### Finding the thickness of a film with (0001) faces that gives WSn2 (P6_222) the wanted work function

This entry searches for the thickness of a film with (0001) faces at which the work function of WSn2 (P6_222) is 4.20 eV, allowing 0.01 eV. r2SCAN calculations in VASP supply the values. Runs are possible only at the following settings: 5, 7.5, 10 and 12.5 Å.

I start at 7.5 Å, which gives 4.25 eV. The value is too high, but one point does not show the direction. I try 12.5 Å next, which gives 4.16 eV. The target lies between the results at 7.5 Å and 12.5 Å, so the next run is at 10 Å, between them. It gives 4.20 eV. This meets the target of 4.20 eV within the tolerance, which ends the search.